Finding the biaxial strain in its plane that gives Hf2TeSeS2 (single layer) a chosen film height

At which biaxial strain in its plane does the film height of Hf2TeSeS2 (single layer) come to 3.32 Å, within 0.01 Å? The following runs with PBEsol in Quantum ESPRESSO settle this. Runs are limited to -2.4, -1.2, 0, +1.2 and +2.4 %, and no other setting can be chosen.

At -2.4 %, the first calculation gives 3.36 Å. With the first result too high and the first setting already at the edge of the range, there is only one direction left to search. Running -1.2 % next gives 3.32 Å. This meets the target within the tolerance, and the search is complete after two runs.